## Determination of the strain along [110] under uniaxial stress yielding a specified density for Ta3Mo3N4 (P4mm)

For Ta3Mo3N4 (P4mm), the strain along [110] under uniaxial stress that brings the density to 12.524 g/cm³ within 0.007 g/cm³ was sought through calculations with PBE in VASP 6.6.1. Runs are restricted to the settings -0.5, 0, +0.5 and +1 %.

The calculation at 0 %, the first of the series, gave 12.536 g/cm³.

The result up to this point was too high. This, together with the fact that stretching a crystal usually lowers its density, led to +1 % being calculated next, and 12.467 g/cm³ was obtained.

With the target enclosed by the runs at 0 % and +1 %, the setting +0.5 % was chosen in between. It yielded 12.502 g/cm³.

The search was concluded without success. Neighbouring settings 0 % and +0.5 % give results on either side of 12.524 g/cm³, but outside the tolerance. A linear estimate puts the target at roughly +0.18 %, while the best available result is 12.536 g/cm³, for 0 %.